The question addressed is which of 12 crystals of space group I4/mmm that contain platinum has a product of resistivity and mean free path of 7.0 ×10⁻¹⁶ Ω m², within 0.3 ×10⁻¹⁶ Ω m². The product of resistivity and mean free path is calculated one candidate at a time with PBEsol in the unnamed code. The following table lists the volume per atom of the candidates, taken from earlier calculations.

```json
[
  {"candidate": "Pt3W", "volume per atom (Å³)": 14.99},
  {"candidate": "Pt3Re", "volume per atom (Å³)": 14.74},
  {"candidate": "Pt2Ge", "volume per atom (Å³)": 16.41},
  {"candidate": "Pt2Rh", "volume per atom (Å³)": 14.52},
  {"candidate": "Pt2W", "volume per atom (Å³)": 15.28},
  {"candidate": "Pd3Pt", "volume per atom (Å³)": 14.64},
  {"candidate": "NiCu2Pt", "volume per atom (Å³)": 12.09},
  {"candidate": "Pt2Si", "volume per atom (Å³)": 15.30},
  {"candidate": "PtRhRu2", "volume per atom (Å³)": 13.76},
  {"candidate": "Pt2Sn", "volume per atom (Å³)": 19.02},
  {"candidate": "Ti2AlPt", "volume per atom (Å³)": 15.19},
  {"candidate": "PdPt2", "volume per atom (Å³)": 14.84}
]
```

For crystals of space group I4/mmm that contain platinum, it is known from earlier results that a larger volume per atom mostly goes with a larger product of resistivity and mean free path. Candidates are chosen with this in mind.

1. A first calculation was made for Pd3Pt, giving 4.4 ×10⁻¹⁶ Ω m².
2. Since the result was too low, Ti2AlPt was chosen next for its larger volume per atom of 15.19 Å³. A value of 7.0 ×10⁻¹⁶ Ω m² was obtained.

The result matches the target, 7.0 ×10⁻¹⁶ Ω m², and this crystal is accepted. The search is completed after two runs.